Screening crystals of three elements for a target minimum direct gap

To find a crystal among 11 crystals of three elements with a minimum direct gap of 2.483 eV (within 0.080 eV), candidates were calculated one after another at the PBEsol level using the unnamed code.

The formation energy of each candidate is known from earlier calculations and is listed in the following table.

| candidate | structure | formation energy (eV/atom) |
|---|---|---|
| MgCdSe2 | P3m1 | -0.89 |
| Ba2PbAs2 | Cmc2_1 | -0.86 |
| In3BN4 | Pm | 0.01 |
| Ga2HgSe2 | C2/m | -0.39 |
| CsNa3S2 | C2/m | -1.03 |
| HfGeO4 | P6_3mc | -2.44 |
| Mg6TeS5 | C2 | -1.30 |
| Zn4Se3S | R3m | -0.70 |
| NaBiO3 | R3c | -1.15 |
| Ga5InP6 | Cm | -0.37 |
| Cs2SnCl6 | Fm-3m | -1.61 |

Since earlier results for crystals of three elements show that a higher formation energy mostly goes with a smaller minimum direct gap, the candidates are chosen with this in mind. Calculated first, HfGeO4 has a minimum direct gap of 4.618 eV. As the result is too high, Mg6TeS5 was taken next because of its higher formation energy, -1.30 eV/atom, and it gives 2.512 eV. With this result, the search has found the crystal it was looking for, after two runs.